Take 11 phosphorus-doped crystals. We look for a substitution energy of 0.481 eV, with a tolerance of 0.100 eV. We calculate one crystal after another with PBEsol in Quantum ESPRESSO 7.5. The table below lists the change in volume per atom for each candidate. These values come from earlier calculations.

| candidate | crystal structure | defect | change in volume (%) |
|---|---|---|---|
| HgSe | R3m | P-doped, −1.2% biaxial strain in the (111) plane, cell of 32 atoms | -0.77 |
| IrRuO4 | Cmmm | P-doped, −1.5% biaxial strain in the (100) plane, cell of 24 atoms | 3.94 |
| Zr4C3N | R-3m | P-doped, cell of 32 atoms | 2.41 |
| Si7C | P-43m | P-doped, cell of 32 atoms | -0.48 |
| NbSi2C3 | P3m1 | P-doped, cell of 24 atoms | 4.06 |
| SiGe3 | P6_3mc | P-doped, cell of 32 atoms | -0.47 |
| Hf2Mo2CN | Cmmm | P-doped, cell of 24 atoms | 4.36 |
| Si3Ge7 | Imm2 | P-doped, cell of 30 atoms | 0.00 |
| AlAgO2 | P6_3/mmc | P-doped, cell of 32 atoms | 5.13 |
| TaC | rock salt | P-doped, cell of 32 atoms | 2.90 |
| TiAl2Mo3C2 | P3m1 | P-doped, cell of 32 atoms | 2.77 |

For phosphorus-doped crystals, a larger change in volume per atom mostly goes with a higher substitution energy. That is what earlier results show. So it guides which candidate we pick.

1. We start with P-doped Hf2Mo2CN. The result is 3.164 eV.
2. Above target. We go to P-doped Zr4C3N, with its smaller change in volume per atom of 2.41 %, and get 0.390 eV.

This is close enough to 0.481 eV. So this crystal is the one we wanted.